The task is to find, among 12 crystals that contain zinc, one with an effective hole mass of 1.54 mₑ within 0.05 mₑ. The effective hole mass is calculated with PBEsol in GPAW, candidate by candidate.

The table lists the band gap of each candidate as obtained in earlier calculations.

| candidate | structure | band gap (eV) |
|---|---|---|
| CsKZnSe2 | P-4m2 | 0.730 |
| Mg3ZnGe2O8 | P-3m1 | 2.748 |
| Mg4ZnCdO6 | P-3m1 | 2.211 |
| Mg3Zn3Se2S4 | P3m1 | 1.702 |
| Mg2ZnCdSe4 | Cm | 1.380 |
| ZnBeTeS | Cm | 1.628 |
| Mg3Zn3Se2S4 | Cm | 1.471 |
| MgZnTe2 | P6_3mc | 1.293 |
| ZnAl2SnN4 | Pm | 0.796 |
| ZnSeO3 | Pbca | 4.041 |
| Zn4SiGe3N8 | P1 | 2.273 |
| MgZnAsI | P3m1 | 0.393 |

Among crystals that contain zinc, a larger band gap has mostly gone with a larger effective hole mass in earlier results, and the choice follows this. ZnAl2SnN4 comes first and gives 0.49 mₑ. Too low. We move to a larger band gap and take Zn4SiGe3N8 (2.273 eV), which gives 0.61 mₑ. Below target. The next candidate, ZnSeO3, has a larger band gap of 4.041 eV and gives 2.64 mₑ. The last two results, joined by a straight line, point to a band gap near 3.083 eV. Among those left, Mg3ZnGe2O8 at 2.748 eV is closest, and it gives 1.48 mₑ. The search has ended without a match. The results so far and the search rule put the wanted band gap between 2.748 eV and 4.041 eV, but no untried candidate falls in that range. The closest result came from Mg3ZnGe2O8, with 1.48 mₑ.